Which of 11 crystals of three elements has a minimum direct gap of 2.3 eV, within 0.1 eV? Runs with HSE06 in VASP test one candidate at a time. The structures used here come from a relaxation with PBEsol. That step came first.

Each candidate's mean atomic mass is already available:

| candidate | structure | mean atomic mass (u) |
|---|---|---|
| Be5SeS4 | I-4m2 | 25.23 |
| Al5As4P | R3m | 46.56 |
| ScAlO3 | R3m | 23.99 |
| Lu3Te3N | P-62m | 131.67 |
| Mg5Cd3S8 | P-42m | 44.70 |
| ZnPb3Se4 | P3m1 | 125.36 |
| HfGe3O8 | C2/m | 43.70 |
| ZnSnAs2 | I-42d | 83.48 |
| HfGe3O8 | P-42m | 43.70 |
| SrCrO4 | I4_1/amd | 33.94 |
| RbSnI3 | cubic perovskite | 116.98 |

Among crystals of three elements, a higher mean atomic mass mostly goes with a smaller minimum direct gap, according to earlier results. We use this to choose the next candidate.

The first candidate, RbSnI3, gives 0.7 eV. This is too low. The next choice is Al5As4P, whose mean atomic mass is lower, at 46.56 u. It gives 2.9 eV. The result is too high. Next is a crystal with a higher mean atomic mass: ZnSnAs2, with 83.48 u. It gives 0.7 eV. Result: no match found. The target was 2.3 eV. The search rule and the completed runs place the expected mean atomic mass between 46.56 u and 83.48 u. None of the remaining candidates falls in that interval. Closest value: 2.9 eV, for Al5As4P.